**Screening crystals with the rock-salt structure for a chosen minimum direct gap**

The target is a minimum direct gap of 6.966 eV, within 0.400 eV, among 16 crystals with the rock-salt structure. Each candidate is calculated separately with GLLB-SC in GPAW 26.7.0. These calculations use structures previously relaxed with PBE. The table lists the known mean atomic mass of every candidate.

| candidate | mean atomic mass (u) |
|---|---|
| KF | 29 |
| NaBr | 51 |
| CaS | 36 |
| LiI | 67 |
| AgI | 117 |
| KH | 20 |
| PbSe | 143 |
| ZnO | 41 |
| CaTe | 84 |
| GaN | 42 |
| CaO | 28 |
| MgSe | 52 |
| NaF | 21 |
| RbF | 52 |
| NaH | 12 |
| AgCl | 72 |

In earlier results for crystals with the rock-salt structure, mean atomic mass and minimum direct gap mostly move in opposite directions, a higher mean atomic mass coming with lower values of minimum direct gap. The next candidate is chosen accordingly.

1. The first result, for PbSe, is 1.102 eV.
2. The value is too low, so CaTe is tried next for its lower mean atomic mass of 84 u. It gives 4.230 eV.
3. Through the last two results, a straight line meets the target near a mean atomic mass of 32 u. KF, with 29 u, is closest of those left and gives 12.273 eV.
4. Linear estimate from the last two results: a mean atomic mass of about 65 u. Next is LiI, nearest at 67 u, giving 7.019 eV.

Being close enough to 6.966 eV, this crystal ends the search.